# Finding the biaxial strain in the (0001) plane at which GaInP2 (R3m) attains a chosen density

Using LDA in GPAW, I searched for the biaxial strain in the (0001) plane at which the calculated density of GaInP2 (R3m) equals 4.70 g/cm³ to within 0.01 g/cm³. Calculations can be carried out only at the following settings: -1.5, 0, +1.5 and +3 %.

I started the search at 0 %, which gave 4.59 g/cm³.

Given that stretching a crystal usually lowers its density, and that the value so far was too low, the appropriate next setting was -1.5 %. At this setting I found 4.69 g/cm³. The result agrees with the target within the tolerance, and the search was complete after two runs.